Which of 10 crystals of space group P3_121 has an effective electron mass of 0.41 mₑ, within 0.03 mₑ? To find out, the effective electron mass is calculated with r2SCAN in VASP 6.6.1, one candidate at a time.

From earlier calculations, the band gap of each candidate is already known:

```json
[
  {"candidate": "B2O3", "band gap (eV)": 7.4},
  {"candidate": "AlPO4", "band gap (eV)": 6.6},
  {"candidate": "InPO4", "band gap (eV)": 3.8},
  {"candidate": "In2O3", "band gap (eV)": 0.8},
  {"candidate": "InSbO4", "band gap (eV)": 2.3},
  {"candidate": "BSbO4", "band gap (eV)": 3.0},
  {"candidate": "TiO2", "band gap (eV)": 3.9},
  {"candidate": "InAsO4", "band gap (eV)": 3.1},
  {"candidate": "GaPO4", "band gap (eV)": 5.4},
  {"candidate": "HgTe", "band gap (eV)": 0.9}
]
```

Within crystals of space group P3_121, earlier results link a larger band gap to a larger effective electron mass in most cases. That link steers the choice.

For InPO4, the first candidate, the result is 0.49 mₑ. The result is too high. Aiming lower, we pick a candidate with a smaller band gap, namely InAsO4 with 3.1 eV, and obtain 0.38 mₑ. This is the crystal the search was looking for, found after two runs.